# Screening crystals of space group P3m1 that contain sulfur for a given longitudinal speed of sound

This section searches 15 crystals of space group P3m1 that contain sulfur for a longitudinal speed of sound of 5.969 km/s within 0.070 km/s, calculating one candidate after another with PBEsol in GPAW.

The mean atomic mass of each candidate, known beforehand, is given in the table.

| candidate | mean atomic mass (u) |
|---|---|
| Zn2HgSeS2 | 79 |
| Ga2CS | 46 |
| Cd6TeSe3S2 | 92 |
| MgZnSeS | 50 |
| Zn2SeS | 60 |
| Hg2TeS | 140 |
| Mg2Hg2SeS3 | 78 |
| Cd2TeS | 96 |
| Cd2SeS | 84 |
| MgZnCd2S4 | 55 |
| ZnHgS2 | 83 |
| AgGaS2 | 60 |
| Cd2HgTe2S | 119 |
| Hg4TeS3 | 128 |
| CdHg2Te2S | 133 |

In earlier results for crystals of space group P3m1 that contain sulfur, the longitudinal speed of sound mostly falls as the mean atomic mass rises: a higher mean atomic mass goes with a lower longitudinal speed of sound. The candidates are chosen accordingly.

Starting with Cd2SeS, the calculated longitudinal speed of sound is 3.819 km/s.

The value is below the target, which calls for a lower mean atomic mass. MgZnSeS, at 50 u, gives 4.870 km/s.

Too low. Next: Ga2CS, with a lower mean atomic mass (46 u). Result: 6.016 km/s.

This is the crystal sought. The search is complete after three runs.